**A search among crystals of three elements for a given maximum zone-centre phonon frequency without LO shift**

Which of 11 crystals of three elements has a maximum zone-centre phonon frequency without LO shift of 317.7 cm⁻¹, within 20.0 cm⁻¹? To find out, we calculate the maximum zone-centre phonon frequency without LO shift for one candidate after another with PBEsol in the unnamed code. For each candidate, the bulk modulus is known from earlier work, and the table below summarises it.

\begin{tabular}{lr}
\hline
candidate & bulk modulus (GPa) \\
\hline
VMo3N4 (P-3m1) & 374 \\
In4Sb3As (P-43m) & 45 \\
AlGa2N3 (Imm2) & 193 \\
B2PN (Pmn2\_1) & 228 \\
Cu4PdSn (F-43m) & 146 \\
GaIn3Sb4 (Cm) & 44 \\
HfTi4N4 (I4/m) & 249 \\
Zn2CdO3 (P6\_3mc) & 125 \\
In5Sb2P3 (I-4m2) & 55 \\
Al3GaO6 (R-3) & 192 \\
Al2Ni3Cu3 (P-4m2) & 178 \\
\hline
\end{tabular}

Among crystals of three elements, a higher bulk modulus has mostly gone together with a higher maximum zone-centre phonon frequency without LO shift in earlier results. We use this to choose the next candidate.

Starting with Al3GaO6, the maximum zone-centre phonon frequency without LO shift is 716.2 cm⁻¹. Because the result is too high, we choose GaIn3Sb4 next, whose bulk modulus of 44 GPa is lower. Its value is 202.7 cm⁻¹. Fitting a straight line through the two most recent results gives a bulk modulus of about 77 GPa, and the nearest remaining candidate, In5Sb2P3 at 55 GPa, yields 298.8 cm⁻¹. That matches the target of 317.7 cm⁻¹ closely enough, and this crystal is the one the search was after.